The aim was to find the biaxial strain in the (10-10) plane that brings the mean nearest-neighbour distance of ScZrInC (P-6m2) to 2.480 Å, within 0.002 Å. The calculations used PBEsol in VASP. The calculations are limited to -3, -2, -1 and 0 %.

The starting point was 0 %, which gave 2.497 Å. So far the result is too high. It is known that stretching a crystal usually moves its atoms apart. The search therefore moves to -2 %. There the value is 2.465 Å. Drawing a straight line through the last two results gives about -1.1 % for the target. The closest setting available, -1 %, gave 2.481 Å. This meets the tolerance. In total, the search required three runs.

All runs are collected in the following table in chronological order.

| strain (%) | mean nearest-neighbour distance (Å) |
|---|---|
| 0 | 2.497 |
| -2 | 2.465 |
| -1 | 2.481 |